We have been working through 11 crystals of space group R3 to find one with a band gap of 2.4 eV, within 0.1 eV, by calculating the band gap of each candidate in turn with AM05 in VASP. Earlier calculations have already given the mean nearest-neighbour distance for every candidate, and these values are collected in the following table.

```json
[
  {"candidate": "YAlIn2O6", "mean nearest-neighbour distance (Å)": 2.011},
  {"candidate": "Ru4GeSn3", "mean nearest-neighbour distance (Å)": 2.557},
  {"candidate": "AlGa2InO6", "mean nearest-neighbour distance (Å)": 1.937},
  {"candidate": "Na2VBiO6", "mean nearest-neighbour distance (Å)": 2.001},
  {"candidate": "NaNb2AgO6", "mean nearest-neighbour distance (Å)": 1.994},
  {"candidate": "SrSiP", "mean nearest-neighbour distance (Å)": 2.616},
  {"candidate": "TiCd2GeO6", "mean nearest-neighbour distance (Å)": 1.966},
  {"candidate": "NaNb2CuO6", "mean nearest-neighbour distance (Å)": 1.955},
  {"candidate": "Li2TaNbO6", "mean nearest-neighbour distance (Å)": 1.939},
  {"candidate": "SrSiSb", "mean nearest-neighbour distance (Å)": 2.764},
  {"candidate": "NaNb2HO6", "mean nearest-neighbour distance (Å)": 1.772}
]
```

Earlier results for crystals of space group R3 show that those with a larger mean nearest-neighbour distance mostly have a smaller band gap, and this was used to guide the choice of candidates.

The first candidate was NaNb2AgO6, whose band gap came out as 2.0 eV. This is too low, so we turned next to a crystal with a smaller mean nearest-neighbour distance, namely AlGa2InO6, whose mean nearest-neighbour distance is 1.937 Å. It gave 2.7 eV. With the value above the target, we moved to TiCd2GeO6, whose mean nearest-neighbour distance of 1.966 Å is larger, and found 2.4 eV. This is the crystal that was sought, so the search ended here after three runs.